The question is which of 13 crystals that contain nitrogen has a minimum direct gap equal to 1.758 eV to within 0.100 eV. Candidates are calculated one after another with revPBE, using VASP. Table: volume per atom of each candidate, taken from earlier calculations.

| candidate | volume per atom (Å³) |
|---|---|
| YScN2 (C2/m) | 13.393 |
| InBN2 (P3m1) | 10.925 |
| Ga4InN5 (I-4m2) | 12.775 |
| YSc2GaN4 (I4/mmm) | 12.272 |
| Sc2AlN3 (I4/mmm) | 10.836 |
| YSc2InN4 (I4/mmm) | 13.009 |
| AlN (wurtzite) | 10.762 |
| ScAlN2 (C2/m) | 10.257 |
| AlB2N3 (I-4m2) | 7.481 |
| ScGaN2 (C2/m) | 10.931 |
| ScInN2 (C2/m) | 12.519 |
| Si3Ge3N8 (R-3m) | 9.397 |
| YSc2AlN4 (I4/mmm) | 11.949 |

Earlier results for crystals that contain nitrogen show that those with a larger volume per atom mostly have a smaller minimum direct gap. This guides the choice of candidates.

Candidate 1: ScGaN2. Calculated minimum direct gap: 1.437 eV. To raise the result, ScAlN2 is chosen, whose volume per atom is smaller (10.257 Å³). Its value is 1.718 eV. This crystal is the one sought, and the search ends.